**Search over share of Ge replaced by Si for a target lattice parameter b of NiGe (Pnma)**

This search looks for the share of Ge replaced by Si at which NiGe (Pnma) reaches a lattice parameter b of 3.2813 Å, within 0.0100 Å. I ran the calculations with PET-OMat-S in UPET 0.3.1. My runs are restricted to a fixed set of settings, namely 0, 25, 50, 75 and 100 %.

I began with a run at 25 %, which gave 3.3952 Å. With the value too high and only one run done, I chose 75 % as a probe. It gave 3.2873 Å. The result lies within the tolerance of the target, so no further runs are needed.